Screening crystals of space group P3m1 for a target Young's modulus

This search goes through 14 crystals of space group P3m1 one at a time, calculating the Young's modulus with PET-OMat-S in UPET 0.3.1, until one reaches 218.8 GPa within 7.0 GPa. Values of mean nearest-neighbour distance already calculated for the candidates:

| candidate | mean nearest-neighbour distance (Å) |
|---|---|
| Fe6SiGe2Sn3 | 2.50 |
| FeNiTeSe | 2.58 |
| RbNaNbSe2 | 2.87 |
| Co3NiCu8Ag4 | 2.56 |
| Sn2PbTe2Se | 3.09 |
| Ga3InAs2N2 | 2.19 |
| MnCoNi2 | 2.46 |
| SiGe2Pb3 | 2.75 |
| W3Mo5N8 | 2.17 |
| AlCuPt | 2.56 |
| CoNi2Cu2Pt | 2.50 |
| MgZnSe2 | 2.51 |
| YScGaN3 | 2.26 |
| Li18Si5Ge3 | 2.55 |

Among crystals of space group P3m1, a larger mean nearest-neighbour distance has mostly gone with a lower Young's modulus in earlier results. The search uses this as a guide.

We begin with AlCuPt. Its Young's modulus is calculated as 130.7 GPa. That is too low, so a crystal with a smaller mean nearest-neighbour distance is next: MnCoNi2, whose mean nearest-neighbour distance is 2.46 Å. It gives 221.6 GPa. That matches the target of 218.8 GPa. Search closed after two runs.